### Search over biaxial strain in the (111) plane for a prescribed minimum direct gap of GaP (zinc blende)

This section describes a search for the biaxial strain in the (111) plane at which the calculated minimum direct gap of GaP (zinc blende) equals 1.765 eV within 0.040 eV. All runs used LDA as implemented in ABINIT. Prior to these calculations, the geometries were optimised with PBEsol. Runs are available at -1.5, 0, +1.5 and +3 % and at no other settings.

A calculation at 0 % gives a value of 1.661 eV. As the result lies below the target and one point alone does not show which way to proceed, we tried +1.5 % next, obtaining 1.353 eV. This moves away from the target. Going in the opposite direction to −1.5 % yields 1.767 eV. This lies within the tolerance, and the search ends here. Interpolation between the calculated points suggests that exactly 1.765 eV corresponds to approximately −1.47 %.